Pressure and the change in volume per atom of Hf (hcp)

The aim of this series of runs is to find the pressure at which the change in volume per atom of Hf (hcp) reaches -4.827 %, within 0.200 %. Each run is a PBEsol calculation in VASP. Runs can be carried out at 1.5, 3, 4.5 and 6 GPa and at no other settings.

Starting at 3 GPa, the value obtained is -2.468 %. The result is too high, but one run cannot show which way the setting should change, so the next calculation is done at 1.5 GPa. It gives -1.264 %. A straight line through the last two runs reaches the target at about 5.9 GPa. The nearest available setting is 6 GPa, and the run there gives -4.704 %. This meets the target of -4.827 % within the tolerance, and the search stopped after three runs in total.